Using PBE in VASP, I vary the biaxial strain in the (0001) plane until the density of Ti2Ta3WN6 (P3) is 11.516 g/cm³ to within 0.030 g/cm³. My runs have to be done at one of -1.2, 0, +1.2 and +2.4 %.

I started at +2.4 % and got 10.863 g/cm³. Result is too low. From physics, stretching a crystal usually lowers its density. Next I ran +1.2 %, and it gave 11.073 g/cm³.

Drawing a straight line through the last two points puts the target near -1.3 %. At -1.2 %, the nearest available, the result is 11.501 g/cm³. That meets the target: -1.2 % gives 11.501 g/cm³, after three runs in total.

Here are all the runs described above, in the order I made them.

| strain (%) | density (g/cm³) |
|---|---|
| 2.4 | 10.863 |
| 1.2 | 11.073 |
| -1.2 | 11.501 |